Task: find the biaxial strain in the (001) plane at which the volume per atom of Zn2Si (antifluorite) reaches 16.844 Å³, within 0.030 Å³. Calculations use r2SCAN in the unnamed plane-wave code. Runs are possible at -2, -1, 0, +1 and +2 % only.

We begin at 0 % and get 16.593 Å³. Current result: too low. From physics, stretching a crystal usually gives it more volume. So the search moves to +1 %. Result: 16.719 Å³. By a straight line through the last two results, the target lies at about +2.0 %. Closest setting: +2 %. It gives 16.824 Å³. The target was 16.844 Å³. This result is within the tolerance, so the search stops.